The aim of this part was to find the pressure at which the mean nearest-neighbour distance of InAlN2 (Pmn2_1) reached 1.935 Å, within 0.001 Å. To answer this, calculations were run with MACE-MPA-0 in MACE. For this question, the available settings were 0, 1.5, 3, 4.5 and 6 GPa, and each run used one of these values.

The search began at 0 GPa, with a result of 1.959 Å. At this point the value was too high. From physics, pressure usually brings the atoms closer together. Following this, 3 GPa was run next and gave 1.946 Å.

A linear estimate from the last two runs put the target at about 5.5 GPa. The closest setting available was 6 GPa, and the run there gave 1.935 Å. As this was close enough to 1.935 Å, the search was finished.